Among 9 crystals that contain iodine, one with a band gap of 4.47 eV (tolerance 0.10 eV) is sought. The band gap is calculated candidate by candidate using SCAN in GPAW. Earlier calculations give the following mean nearest-neighbour distance for the candidates:

```
candidate    structure  mean nearest-neighbour distance (Å)
KSr2AsI2         P-6m2                               3.3079
AgI        zinc blende                               2.8416
RbI          CsCl type                               3.8243
NaI          rock salt                               3.2185
CuI        zinc blende                               2.6095
CsTlI2           P-3m1                               3.6239
CsI          CsCl type                               3.9846
KI           CsCl type                               3.6926
CsRbI2          P4/mmm                               3.7882
```

Among crystals that contain iodine, a larger mean nearest-neighbour distance has mostly gone with a larger band gap in earlier results. The search uses this to pick the next candidate.

The first candidate is KSr2AsI2, with a band gap of 1.33 eV. As the result is too low, the search moves to a larger mean nearest-neighbour distance, choosing CsI (3.9846 Å). This gives 4.48 eV. The search is complete after two runs, as this is the crystal sought.